Calculations with revPBE in SIESTA 5.4.2 were used to determine the strain along [100] under uniaxial stress at which Hf3TiO8 (Immm) attains a band gap of 2.66 eV, within 0.01 eV. For the geometries, we relied on an earlier relaxation with PBEsol. Only the settings -3, -1.5, 0, +1.5 and +3 % are accessible in the present set of runs.

Our initial setting of 0 % gives 2.62 eV. The value falls short of the target, and with a single run the direction is unknown. At +3 %, a second calculation gives 2.52 eV. From a straight line through the two most recent points, the target lies at roughly −1.2 %. At −1.5 %, the closest setting available, we obtain 2.66 eV. The result agrees with the target of 2.66 eV within the tolerance, so the search stopped here.

In the following table, the runs are collected in the order in which they were carried out.

```
strain (%)	band gap (eV)
0	2.62
3	2.52
-1.5	2.66
```